The task is to find, among 13 crystals of three elements, a crystal with a mean nearest-neighbour distance of 2.444 Å within 0.040 Å. We calculate one candidate after another with r2SCAN+SOC, using the unnamed code. We already know the mean atomic mass of all candidates, as the following table shows.

| candidate | mean atomic mass (u) |
|---|---|
| GaAlP2 (P3m1) | 39.7 |
| HfZn3Al3 (R-3m) | 65.1 |
| V6CN2 (P-31m) | 38.4 |
| Zr2TaGe2 (P4/mbm) | 101.7 |
| Ti3SbO2 (P-3m1) | 49.6 |
| GaAlAs2 (P3m1) | 61.6 |
| GaAlN2 (P3m1) | 31.2 |
| HfTiO4 (I4_1/a) | 48.4 |
| ZrSi2O6 (C222) | 27.0 |
| PtRu2W (Heusler) | 145.3 |
| Li9Bi2Sb (Immm) | 50.2 |
| Y3Zn2Pd (P4/mmm) | 84.0 |
| Rh2WO6 (P4_2/mnm) | 54.0 |

Earlier results for crystals of three elements show that those with a higher mean atomic mass mostly have a larger mean nearest-neighbour distance. I use this to guide the choice.

We start with V6CN2, whose mean nearest-neighbour distance comes out at 1.987 Å. To raise the result, we look for a crystal with a higher mean atomic mass. HfZn3Al3, at 65.1 u, gives 2.784 Å. From a linear estimate based on the last two results, we expect the target near a mean atomic mass of 53.7 u. The nearest remaining candidate is Rh2WO6, at 54.0 u, which yields 1.939 Å. A linear estimate from the last two results points to a mean atomic mass of about 60.6 u. GaAlAs2 comes closest among those left, with 61.6 u, and gives 2.454 Å. That is close enough to 2.444 Å, and the search ends with this crystal.